### Mg2Zn2Hg3Te7 (Cm): choosing the share of Te replaced by Sb to obtain a given lattice parameter a

Calculations with the unnamed code, using r2SCAN, are employed to determine the share of Te replaced by Sb at which the lattice parameter a of Mg2Zn2Hg3Te7 (Cm) equals 19.8516 Å to within 0.0050 Å. Calculations are, however, available only at 0, 4.76, 7.14 and 14.29 %, so the answer must be drawn from these settings alone.

We begin at 14.29 %, which gives 19.9291 Å. 4.76 % is taken next, because the first run, made at the outermost setting, returned a value that was too high and so left only one direction open. The value at 4.76 % is 19.8513 Å. This agrees with the target of 19.8516 Å to within the tolerance, and the search ends after two runs. An interpolation between the calculated points puts the exact value of 19.8516 Å at roughly 4.80 %.